Finding the biaxial strain in the (001) plane that gives RuB2 (Pmmn) a target density

For RuB2 (Pmmn), find the biaxial strain in the (001) plane that gives a density of 7.35 g/cm³, to within 0.02 g/cm³. You compute each setting with r2SCAN+rVV10 in VASP. Only the settings 0, +0.8, +1.6 and +2.4 % are available for runs.

Run one uses +1.6 % and returns 7.40 g/cm³.
So far the result is too high. We know that stretching a crystal usually lowers its density. This tells us which side to search, and the next run uses +2.4 %, which gives 7.31 g/cm³.
None of the available settings works. The results for +1.6 % and +2.4 % enclose the target of 7.35 g/cm³, and both lie outside the tolerance. Of the two, +2.4 % comes closest with 7.31 g/cm³. A linear estimate places the target at about +2.04 %.